This section records a search among 10 crystals that contain nitrogen for one with a band gap of 1.882 eV, within 0.100 eV. Each candidate was calculated in turn with vdW-DF-C09 in SIESTA 5.4.2. The crystal structures come from an earlier relaxation with rVV10. The known mean atomic mass of the candidates is as follows.

| candidate | mean atomic mass (u) |
|---|---|
| B2SbN (P-3m1) | 39.3 |
| B2AsN (P-3m1) | 27.6 |
| Al2BN3 (Amm2) | 17.8 |
| Al5BN6 (P-62m) | 19.1 |
| B2PN (P-3m1) | 16.7 |
| AlB5N6 (P-62m) | 13.8 |
| BN (P6_3/mmc) | 12.4 |
| BN (P-6m2) | 12.4 |
| AlN (P-6m2) | 20.5 |
| B2AsN (C2/m) | 27.6 |

For crystals that contain nitrogen, earlier results indicate that a higher mean atomic mass mostly goes with a smaller value of band gap, and I chose the candidates with this in mind. The first candidate is AlB5N6, and its band gap comes out as 3.701 eV. The result lies above the target, so the next candidate was Al5BN6, with a higher mean atomic mass of 19.1 u. Its result is 2.172 eV. A straight line through the last two results puts the target at a mean atomic mass of about 20.1 u. Of the remaining candidates, AlN comes nearest, at 20.5 u. It gives 1.887 eV. This is the crystal sought, with a value that matches 1.882 eV within the tolerance.